A prescribed density for TiCu (P4/nmm) and the biaxial strain in the (100) plane required to reach it

The aim is to find the biaxial strain in the (100) plane that brings the density of TiCu (P4/nmm) to 6.41 g/cm³, within 0.01 g/cm³. This is done by a sequence of calculations with optB88-vdW in VASP. The settings open to calculation are restricted to -2.4, -1.2, 0, +1.2 and +2.4 %.

The first run, at 0 %, gives 6.47 g/cm³. The value obtained so far is too high. Since stretching a crystal usually lowers its density, the next run is made at +2.4 %, which gives 6.35 g/cm³. From a straight line through the two most recent results, the target is expected at about +1.2 %. At +1.2 %, the closest setting available, 6.41 g/cm³ is obtained. This value lies within the tolerance of the target, so the search is concluded after three runs.